For YCl3 (P6_3/m), the mean nearest-neighbour distance is to be brought to 2.738 Å, within 0.001 Å, by varying the strain along [0001] under uniaxial stress. Calculations with r2SCAN in VASP 6.6.1 supply the values. The accessible settings are limited to -2.4, -1.6, -0.8 and 0 %.

The search begins at 0 %, which gives 2.764 Å. The current result is too high, and stretching a crystal usually moves its atoms apart. This points to -1.6 % as the next setting. The run there gives 2.747 Å. A straight line through the last two runs reaches the target at about -2.45 %. The nearest available setting is -2.4 %, which gives 2.738 Å. The target was 2.738 Å. This result is within the tolerance, so no further run is needed.